# On the pressure required for a given minimum direct gap of BaCaHf2O6 (I-42m)

Which pressure brings the minimum direct gap of BaCaHf2O6 (I-42m) to 4.13 eV, within 0.01 eV? Calculations with PW91 in SIESTA 5.4.2 can answer this. The available settings are limited to 0, 1.5, 3 and 4.5 GPa, so the answer has to be taken from among these.

At 0 GPa, the calculation gives 4.04 eV. With the first run at the end of the available range giving a value that is too low, all remaining settings lie on one side of it. Of these, 3 GPa is tried next and gives 4.10 eV.

A straight line through the last two runs reaches the target at about 4.5 GPa. The nearest available setting is 4.5 GPa, which gave 4.13 eV. This agrees with 4.13 eV within the tolerance, so no further runs are needed.